Matching a wanted volume per atom among crystals of four elements

Which of 12 crystals of four elements has a volume per atom of 11.961 Å³, within 0.700 Å³? To answer this, the candidates are calculated one at a time with PBE in VASP. The table below lists the mean atomic mass of each candidate. These values are already known.

```
candidate    structure  mean atomic mass (u)
Ba2NbRuO6       P4/mmm                    56
Au2PbSbP          Amm2                   151
PdPtSiGe            Pc                   101
Sc2TaNbO8         Cmmm                    41
Li2MnAg2Ge3      Pn-3m                    63
Ga3InAs2N2          Pm                    63
Sr2TiBiSe6      P4/mmm                    91
HfTiPb2O6         Pmm2                    74
Cs2RbGaF6        Fm-3m                    53
Mg2GaIn3O8        R-3m                    42
Cs4VInP4          I222                    82
Ti4CoNiCu2      P2_1/m                    55
```

Earlier work on crystals of four elements gives a rule. A higher mean atomic mass mostly means a larger volume per atom. The search follows this rule.

1. The search begins with Ba2NbRuO6, which gives 13.716 Å³.
2. The value is too high. So the search moves to a lower mean atomic mass. The next candidate is Ti4CoNiCu2 (55 u), which gives 14.014 Å³.
3. The result for Ti4CoNiCu2 goes the wrong way. The mean atomic mass is therefore not the only factor. The search continues. Because the result is too high, we move to a lower mean atomic mass and choose Mg2GaIn3O8 (42 u). Its result is 12.641 Å³.

This crystal fits. Three runs were made in all.